Using r2SCAN+D3(BJ) in VASP, we calculate the density of 8 crystals that contain bismuth one by one until one reaches 7.3 g/cm³ within 0.1 g/cm³.

The candidates and their known mean atomic masses are listed below.

```
candidate            mean atomic mass (u)
CsBi2 (cubic Laves)                 183.6
Bi2Sb2Te5Se (C2/m)                  137.8
Y2Bi2Te3Se3 (Cm)                    121.5
BiSbSe3 (Cm)                        113.5
GaBiSb2Te6 (R3m)                    128.8
NaBi2 (cubic Laves)                 147.0
Bi3Se4 (R-3m)                       134.7
Bi2TeSe2 (C2/m)                     140.7
```

Earlier results show that for crystals that contain bismuth the mean atomic mass and the density mostly rise together: a higher mean atomic mass, a higher density. The choice follows this rule.

Run 1, GaBiSb2Te6: 6.7 g/cm³. Since the value is too low, we pick NaBi2, whose mean atomic mass is higher at 147.0 u. The result is 7.3 g/cm³. That matches the target of 7.3 g/cm³, so this crystal is the one sought. The search ends after two runs.